To find the biaxial strain in the (0001) plane at which Ge5Sn3 (P3m1) had an in-plane stress of -0.633 GPa, within 0.100 GPa, a series of PBEsol calculations was run in GPAW. Runs were possible at -1, -0.5, +0.5 and +1 % and at no intermediate or further settings.

Starting at +0.5 %, the first result was 0.585 GPa. The result up to this point had been too high. As more stretching needs more tensile stress, -0.5 % lay on the side that should correct this, and it gave -0.655 GPa. Since this fell within the tolerance, the search stopped after two runs.